Among 14 crystals that contain platinum, we look for one with a mean nearest-neighbour distance of 2.678 Å, within 0.010 Å. Each candidate is calculated in turn with PBEsol in VASP 6.6.1.

The table below gives the known mean atomic mass of every candidate.

\begin{tabular}{lrr}
\hline
candidate & structure & mean atomic mass (u) \\
\hline
AlPtIr & P3m1 & 138.09 \\
Al2Ni3Pt3 & Fmmm & 101.91 \\
MnFe2Ni5Pt2 & P4mm & 85.03 \\
Al6Cu3PtRu2 & P4/mmm & 62.48 \\
Zr4PdPt3Ge4 & P-43m & 112.26 \\
Pt3Ru & Imm2 & 171.58 \\
AlCuPt & Imma & 95.20 \\
Fe2CoNi4Pt & Pmmm & 75.06 \\
Ni4PdPt3Si8 & Pm & 71.94 \\
NiPtRu2Si4 & Pm & 71.03 \\
Al6NiPtRh4 & P4/mmm & 68.94 \\
InPt2Sb & Pmn2\_1 & 156.69 \\
Pd2Pt2SiGe3 & Pm & 106.12 \\
NbCo2Pt & P4/mmm & 101.46 \\
\hline
\end{tabular}

Among crystals that contain platinum, a higher mean atomic mass has mostly gone with a larger mean nearest-neighbour distance in earlier results, and the search uses this.

The first candidate is Al2Ni3Pt3, with a mean nearest-neighbour distance of 2.602 Å.

Too low. The next candidate should have a higher mean atomic mass, so we take AlPtIr (138.09 u). Its result is 2.532 Å.

Against the rule of thumb, AlPtIr lies further from the target. Other factors than the mean atomic mass play a part, and we go on. To raise the result, we choose Pt3Ru, whose mean atomic mass of 171.58 u is higher. The calculation gives 2.716 Å.

A straight line through the last two results puts the target at a mean atomic mass of about 164.66 u. Of the remaining candidates, InPt2Sb comes nearest, with 156.69 u, and it gives 2.679 Å.

This crystal is therefore the one sought, and the search ends after four runs.